At what biaxial strain in the (0001) plane does AlGaIn2O6 (R3) reach a volume per atom of 10.89 Å³, within 0.02 Å³? I addressed this with a series of PBE calculations in ABINIT. Calculations can be carried out only at the following settings: -3, -2, -1 and 0 %.

The first run, at -2 %, gave 10.74 Å³. The value obtained so far was too low. Since stretching a crystal usually gives it more volume, I chose 0 % as the next setting, which gave 11.01 Å³.

A linear estimate from the last two runs places the target near -0.9 %. I therefore ran at -1 %, the closest setting available, and obtained 10.88 Å³. This lies within the tolerance around the target of 10.89 Å³, so I ended the search after three runs.